Search for the strain along [001] under uniaxial stress that gives W2Si3Ge (Pm) a target transverse strain

The question is at which strain along [001] under uniaxial stress the transverse strain of W2Si3Ge (Pm) reaches 0.498 %, within 0.050 %. Calculations with PBEsol in VASP 6.6.1 answer it. Only the settings -3, -1.5, +1.5 and +3 % are available for runs.

The first run is made at +1.5 %. It gives -0.226 %. The last result was too low. It follows from physics that a crystal that is stretched in one direction usually shrinks across it. The search accordingly proceeds to -3 %. The run gives 0.467 %. The tolerance is met. The search concludes with two runs in total.